**Crystals of space group R3m: picking a crystal with the desired transverse speed of sound**

There are 10 crystals of space group R3m to choose from, and the goal is a transverse speed of sound of 3.4 km/s within 0.1 km/s. Candidates are calculated in turn with PBEsol in the unnamed plane-wave code. Every candidate has a known mean atomic mass, shown in the following table.

| candidate | mean atomic mass (u) |
|---|---|
| Ba2ClF3 | 61.2 |
| Al3B2AsP4 | 30.1 |
| Ga7Sb6As | 92.4 |
| ZrTiVC2 | 42.8 |
| SnPbSeS | 109.2 |
| HfVN2 | 64.4 |
| GaInAs2 | 83.6 |
| SiGe4SnN8 | 39.2 |
| YSc2In2N5 | 47.8 |
| Zn5Te2Se3 | 81.9 |

The choice follows a trend seen in earlier results for crystals of space group R3m: those with a higher mean atomic mass mostly have a lower transverse speed of sound.

The search begins with GaInAs2, which gives 2.4 km/s.

That is too low, so the next pick has a lower mean atomic mass: Ba2ClF3, with 61.2 u. It gives 1.8 km/s.

The result for Ba2ClF3 moved away from the target, against the rule of thumb, so the mean atomic mass is not all that matters here. The search goes on. To bring the value up, the next candidate has a lower mean atomic mass: Al3B2AsP4 (30.1 u). The result is 4.4 km/s.

A straight line through the last two results puts the target at a mean atomic mass of about 42.1 u. Of the remaining candidates, ZrTiVC2 comes closest with 42.8 u, and it gives 3.5 km/s.

That is within the tolerance, so this crystal is the one being looked for.